To find which of 8 films that contain strontium reaches a surface energy of 0.556 J/m² within 0.020 J/m², the surface energy is calculated for one candidate after another with r2SCAN+D4 in the unnamed plane-wave code.

From earlier calculations, the mean nearest-neighbour distance values are as follows.

```json
[
  {"candidate": "Sr2As(100)", "crystal structure": "I4/mmm", "film": "7.1 Å", "mean nearest-neighbour distance (Å)": 3.209},
  {"candidate": "SrSi2(001)", "crystal structure": "P4_332", "film": "9.7 Å", "mean nearest-neighbour distance (Å)": 2.635},
  {"candidate": "SrZnO2(010)", "crystal structure": "Pnma", "film": "6.6 Å", "mean nearest-neighbour distance (Å)": 2.043},
  {"candidate": "SrCu2O3(100)", "crystal structure": "Pmmn", "film": "8.0 Å", "mean nearest-neighbour distance (Å)": 1.977},
  {"candidate": "Sr3Al2O6(101)", "crystal structure": "I4/mmm", "film": "11.0 Å", "mean nearest-neighbour distance (Å)": 2.018},
  {"candidate": "Sr3SiO(001)", "crystal structure": "Pnma", "film": "10.6 Å", "mean nearest-neighbour distance (Å)": 2.633},
  {"candidate": "Sr2NF(001)", "crystal structure": "Fd-3m", "film": "10.6 Å", "mean nearest-neighbour distance (Å)": 2.541},
  {"candidate": "Ba2Sr2P2O(100)", "crystal structure": "I4/mmm", "film": "12.1 Å", "mean nearest-neighbour distance (Å)": 2.760}
]
```

Trend from earlier results, limited to films that contain strontium: larger mean nearest-neighbour distance, mostly lower surface energy. Candidates are picked accordingly.

For Sr3SiO(001), the first candidate, the surface energy comes out as 0.692 J/m². This is too high, so the next candidate has a larger mean nearest-neighbour distance: Ba2Sr2P2O(100), with 2.760 Å. It gives 0.909 J/m². Against expectation, Ba2Sr2P2O(100) moved the result away from the target. The mean nearest-neighbour distance is a rough guide only. To bring the value down, Sr2As(100) is taken next, with a larger mean nearest-neighbour distance of 3.209 Å. It gives 0.562 J/m². This is the crystal sought, and the search ends.